Using PET-OMat-S in UPET, I looked for the strain along [010] under uniaxial stress at which the transverse strain of TiTaSiGe (Pmm2) equals −1.018 % to within 0.100 %. The settings available to me were limited to -2, -1, +1 and +2 %.

I began with −2 %, which gives 0.910 %. So far the value was too high. It is well established that a crystal that is stretched in one direction usually shrinks across it, so the next setting to try was +1 %, and it gave −0.462 %. Drawing a straight line through the last two results, I expect the target near +2.2 %. I ran the closest available setting, +2 %, and got −0.997 %. This is within the tolerance, so the search is over.